Young's modulus of crystals that contain indium: search for a set value

We seek, among 12 crystals that contain indium, one whose Young's modulus is 78.5 GPa within 10.0 GPa, calculating the Young's modulus of one candidate at a time with PET-OMAD-S+D3(BJ) in UPET 0.3.1.

The table lists the mean nearest-neighbour distance of each candidate as obtained in earlier calculations.

```
candidate	structure	mean nearest-neighbour distance (Å)
GaInAs2	Pmm2	2.483
GaInB2N4	P-42m	1.735
Y2Al3In3N8	R-3m	2.195
Al2Ga3InN6	Cm	1.922
Ga5In2P7	R3m	2.356
GaInSb2	Ima2	2.663
YSc2InN4	Cmmm	2.282
AlGaInN3	P2_1	1.934
NaSrIn3P4	P-43m	2.618
Al2GaIn2As5	R3m	2.476
Al3In2P5	Imm2	2.376
InCuTe2	I-42d	2.591
```

Earlier results for crystals that contain indium show that those with a larger mean nearest-neighbour distance mostly have a lower Young's modulus. This guides the choice among the candidates.

First, Ga5In2P7. Result: 98.8 GPa. Too high. Next candidate, larger in mean nearest-neighbour distance: Al2GaIn2As5 (2.476 Å), with 77.7 GPa. The target is 78.5 GPa, and this crystal meets it. Total: two runs.